For TiAlIrRu (P4mm), the strain along [001] under uniaxial stress is sought at which the density equals 10.768 g/cm³ to within 0.010 g/cm³. The density is calculated with PET-MAD-S 1.6 using UPET 0.3.1. Calculations could be carried out only at the following settings: -1.5, 0, +1.5 and +3 %.

The first run, at +3 %, gave 10.671 g/cm³. Given that stretching a crystal usually lowers its density, a value that is too low indicates on which side the next setting should lie. Accordingly, 0 % was chosen and gave 10.861 g/cm³. According to a linear estimate based on the last two runs, the target lies at about +1.5 %. The nearest possible setting is +1.5 %, and it gave 10.761 g/cm³. This result falls within the accepted tolerance around the target of 10.768 g/cm³. No further setting was tested.